To find a crystal among 13 crystals that contain yttrium whose formation energy is -0.65 eV/atom, within 0.06 eV/atom, we run LDA calculations in Quantum ESPRESSO for one candidate at a time.

Earlier calculations provide the mean nearest-neighbour distance of each candidate, and we list these values here.

```
candidate,structure,mean nearest-neighbour distance (Å)
Y6AlGaC2,Fm-3m,2.587
YInN2,R-3m,2.350
Y6GaPbC2,P4/mmm,2.586
YTaS4,P2/c,2.422
Y6GaPbB2,P4/mmm,2.642
YAlIn2N4,P2/m,2.182
YInN2,P3m1,2.164
Li2Y,cubic Laves,3.016
Y5P2N3,R-3m,2.505
Y2ScAlN4,Cmmm,2.204
YTaSe4,P2/c,2.548
YSc2AlN4,I-4m2,2.159
Y2Sc3N5,R-3m,2.276
```

The choice is guided by a trend seen in earlier results for crystals that contain yttrium: a larger mean nearest-neighbour distance mostly comes with a higher formation energy. The search opens with Li2Y, whose formation energy is 0.12 eV/atom. Being above the target, this points to a smaller mean nearest-neighbour distance, so we try Y6AlGaC2 at 2.587 Å. It yields -0.48 eV/atom. A linear estimate from the last two results suggests a mean nearest-neighbour distance near 2.465 Å. The closest remaining candidate is Y5P2N3, at 2.505 Å, which yields -1.80 eV/atom. A straight line through the last two results puts the target at a mean nearest-neighbour distance of about 2.576 Å. Of the remaining candidates, Y6GaPbC2 comes nearest with 2.586 Å, and it gives -0.61 eV/atom. This is the crystal that was sought, so the search ends here.